# Candidate search for a specified elastic constant C11 among crystals of space group I4mm that contain platinum

Calculations with PET-OMat-S in UPET 0.3.1 were run on one candidate at a time to find which of 14 crystals of space group I4mm that contain platinum had an elastic constant C11 of 311 GPa, within 9 GPa. Earlier calculations had already given formation energy for every candidate. These values are listed below.

\begin{tabular}{lr}
\hline
candidate & formation energy (eV/atom) \\
\hline
Fe2Co2Pt3 & -0.1123 \\
CoCuPt & -0.0135 \\
FeCoPt & -0.0782 \\
NaPtGe3 & -0.2846 \\
FeNi3Pt & -0.0418 \\
LaNiPtSi2 & -0.8778 \\
Al4CoNiPt2 & -0.7886 \\
AlNiPt & -0.6405 \\
CoPtRuSi6 & -0.4069 \\
Al3CuPt & -0.4166 \\
SrPtSn3 & -0.6161 \\
CoNiPtSi6 & -0.4219 \\
Fe2NiPt2 & -0.0807 \\
SrPtSi3 & -0.6524 \\
\hline
\end{tabular}

The choice was guided by earlier results for crystals of space group I4mm that contain platinum: in most of them, a higher formation energy came with a higher elastic constant C11.

For the first candidate, CoCuPt, the calculated elastic constant C11 was 321 GPa. The value was too high. The search moved to a lower formation energy with FeNi3Pt (-0.0418 eV/atom), which gave 330 GPa. With FeNi3Pt, the value went the wrong way despite the rule of thumb, so formation energy was not the only factor. The search was continued. Being too high, the value called for a crystal with a lower formation energy. Fe2Co2Pt3, at -0.1123 eV/atom, was chosen and gave 306 GPa. This crystal was accepted as the one sought, which ended the search.